It is to be determined at which pressure a phonon-limited resistivity at 300 K of 9.73 μΩ cm ± 0.20 μΩ cm is obtained for ScP (rock salt). PBEsol calculations are run in ABINIT 10.8.3 for this. Runs can be performed at the following settings only: 0, 4, 8 and 16 GPa.

The first run is made at 0 GPa, and 12.33 μΩ cm is obtained.
Too high a value was returned by the first run, made at an extreme setting. This left settings on a single side, of which 8 GPa was taken next. It gave 9.76 μΩ cm.
With this, the target of 9.73 μΩ cm is met within the tolerance, and the search is ended.